## Screening films that contain tellurium by ionisation energy

Among 13 films that contain tellurium, the task is to find one with an ionisation energy of 4.6 eV, within 0.1 eV. Candidates were run with PBEsol in Quantum ESPRESSO, one by one.

For reference, here is the band gap of every candidate, taken from previous calculations.

| candidate | crystal structure | film | band gap (eV) |
|---|---|---|---|
| SrTe(110) | rock salt | 9.4 Å | 1.613 |
| CaPbTeSe(11-20) | – | 9 Å, Se at the surface | 1.451 |
| ScZn2Te3H(11-20) | P-6m2 | 7.8 Å | 0.672 |
| MgZnHg3Te5(100) | Imm2 | 6.8 Å | 0.975 |
| InAuTe2(11-20) | R3m | 4.5 Å | 1.339 |
| Sb4Te5Se(010) | C2/m | 8.5 Å | 0.590 |
| Cu2GeTe3(100) | Imm2 | 4.3 Å | 0.423 |
| ZnCd3Te4(010) | Cm | 11.3 Å | 1.569 |
| ZnBeHgTe3(010) | Cm | 6.4 Å | 1.482 |
| Cd3TeSe2(11-20) | P3m1 | 4.4 Å | 1.889 |
| ZnTe(11-20) | wurtzite | 8.6 Å | 2.130 |
| GaAgTe2(110) | I-42d | 4.5 Å | 1.819 |
| HgCdTe2(100) | Pmn2_1 | 9.2 Å | 1.184 |

Earlier data on films that contain tellurium point the way here. Those with a larger band gap mostly show a higher ionisation energy. First in line is HgCdTe2(100). Its ionisation energy is 5.2 eV. Above the target, so the search turns to a smaller band gap. For Cu2GeTe3(100), with a band gap of 0.423 eV, the result is 4.6 eV. That settles it. This crystal is the one looked for, after two runs in total.